Adjusting biaxial strain in the (0001) plane to reach a target band gap in Si4GeC5 (P3m1)

For Si4GeC5 (P3m1), the question is which biaxial strain in the (0001) plane gives a band gap of 1.431 eV, with a tolerance of 0.005 eV. The runs use PBE in GPAW. The calculations start from structures that had already been relaxed with PBEsol. Calculations are available only at -0.5, 0, +0.5 and +1 %.

Starting at 0 %, the result is 1.399 eV. Too low so far. A second run at +1 % is needed to see which way to go, and it gives 1.457 eV.

A linear estimate from the two latest runs gives about +0.55 %. Running at +0.5 %, the closest available setting, yields 1.431 eV. That is close enough to the target of 1.431 eV, and the search stops here.